### Finding the biaxial strain in the (010) plane that gives Ta2O5 (Cmmm) a chosen band gap

What biaxial strain in the (010) plane gives Ta2O5 (Cmmm) a band gap of 1.991 eV, within 0.010 eV? PBEsol calculations in GPAW 26.7.0 provide the answer. The choice is limited to -1.2, 0, +1.2 and +2.4 %, since runs are possible only there.

The search starts at 0 %, which gives 2.099 eV. The value is too high. With one run the direction is unknown, so a second is made at +2.4 %, giving 1.897 eV. A straight line through the last two runs reaches the target at about +1.3 %. The nearest available setting, +1.2 %, gives 1.997 eV. That lies close enough to the target of 1.991 eV, and the search stops here.

The table below lists all runs in the order in which they were made.

```
strain (%)  band gap (eV)
0                   2.099
2.4                 1.897
1.2                 1.997
```